### Search over share of Ge replaced by Sn for a target volume per atom of Si5Ge3 (Amm2)

For Si5Ge3 (Amm2), the question was at which share of Ge replaced by Sn its volume per atom would equal 21.493 Å³, within 0.200 Å³. It was answered with PET-OMat-S calculations run in UPET. No runs were possible at settings other than 0, 33.3, 66.7 and 100 %.

The first calculation was done at 33.3 % and gave 22.925 Å³.

Since the result was too high and a single run did not show the direction, 66.7 % was tried next. The value there was 24.254 Å³.

The last step went the wrong way, so the next run was at 0 %, on the other side. It gave 21.526 Å³.

The result matched the target of 21.493 Å³ within the tolerance, and no further runs were made.